**Screening single layers to match a target effective electron mass**

Which of 10 single layers had an effective electron mass of 0.16 mₑ, within 0.02 mₑ? To find out, we calculated the effective electron mass of one candidate at a time, using rev-vdW-DF2 in VASP 6.6.1.

We began by looking up the minimum direct gap of each candidate, which earlier calculations had already provided. These values are collected here.

| candidate | minimum direct gap (eV) |
|---|---|
| PbBi2Se4 | 1.17 |
| Ge2Sn2TeSe3 | 0.73 |
| GaInS3 | 2.00 |
| In2SbCl | 1.12 |
| Sb4Te4SeS | 0.88 |
| ZnPtO2 | 1.24 |
| WMoTe2S2 | 1.36 |
| MgSnO2 | 2.24 |
| GeO | 2.23 |
| As5P | 0.44 |

We used a trend seen in earlier results for single layers: those with a larger minimum direct gap mostly had a larger effective electron mass. This guided which candidate we picked.

The first candidate was GaInS3, and its effective electron mass came out as 0.31 mₑ. Too high. We moved to a crystal with a smaller minimum direct gap and chose WMoTe2S2, at 1.36 eV. Its result was 0.50 mₑ. Against the rule of thumb, WMoTe2S2 took us further from the target. This showed that the minimum direct gap alone did not decide the result, and the search went on. Since the value was too high, the next candidate needed a smaller minimum direct gap. We took Ge2Sn2TeSe3 (0.73 eV), which gave 0.15 mₑ. The value lay within the tolerance, so this crystal was the one, and the search was complete after three runs.